The question is at which biaxial strain in the (001) plane the volume per atom of ZnCd2Hg3Te3S3 (Cm) reaches 28.462 Å³, within 0.030 Å³. Calculations with Stillinger-Weber in LAMMPS answer it. Runs can be carried out at -1, -0.5, 0, +0.5 and +1 % and at no other settings.

The search starts at +1 %. The result is 28.615 Å³.

At this point the value is too high. The relevant fact is that stretching a crystal usually gives it more volume. This points to +0.5 % as the next setting. The run gives 28.451 Å³. That meets the target of 28.462 Å³. No further runs are needed.